Calculations with PET-OMat-S+D3(BJ) (UPET) were run on one candidate after the other to find which of 11 crystals of space group R3m that contain sulfur has a longitudinal speed of sound of 2.9 km/s, with a tolerance of 0.1 km/s.

Already available for all candidates is the mean atomic mass, as listed here.

```json
[
  {"candidate": "Zn2BeS3", "mean atomic mass (u)": 39},
  {"candidate": "Cd3HgTe3S", "mean atomic mass (u)": 119},
  {"candidate": "Zn3BeSeS3", "mean atomic mass (u)": 48},
  {"candidate": "Sc4CdAs4S", "mean atomic mass (u)": 62},
  {"candidate": "TaCu3SeS3", "mean atomic mass (u)": 68},
  {"candidate": "Zn3HgSeS3", "mean atomic mass (u)": 71},
  {"candidate": "Cd3HgSe3S", "mean atomic mass (u)": 101},
  {"candidate": "MgZn4Se4S", "mean atomic mass (u)": 63},
  {"candidate": "ZnBe3Te2S2", "mean atomic mass (u)": 51},
  {"candidate": "Zn3CdSeS3", "mean atomic mass (u)": 60},
  {"candidate": "Zn2HgS3", "mean atomic mass (u)": 71}
]
```

Among crystals of space group R3m that contain sulfur, a higher mean atomic mass has mostly gone with a lower longitudinal speed of sound in earlier results, and the choice of candidates follows this trend. For Cd3HgSe3S, the first candidate, the result is 3.4 km/s. The value lies above the target. The search therefore moves to Cd3HgTe3S, whose mean atomic mass of 119 u is higher, and obtains 2.9 km/s. This matches 2.9 km/s within the tolerance, and the search ends with this crystal.